Search over pressure for a target mean nearest-neighbour distance of PbTe (rock salt)

Using PBEsol in VASP 6.6.1, I searched for the pressure at which PbTe (rock salt) has a mean nearest-neighbour distance of 3.112 Å, within 0.006 Å. My runs can be set up at 0, 1.5, 3 and 6 GPa and nowhere else.

My first run was at 0 GPa, and the result is 3.222 Å. The current value is too high. From physics, pressure usually brings the atoms closer together. The next setting is therefore 1.5 GPa, and there the value is 3.189 Å. A straight line through the two latest runs points to about 5.0 GPa. The nearest available setting is 6 GPa, where I obtained 3.111 Å. I accepted this value, since it lies within the tolerance, and made no further runs.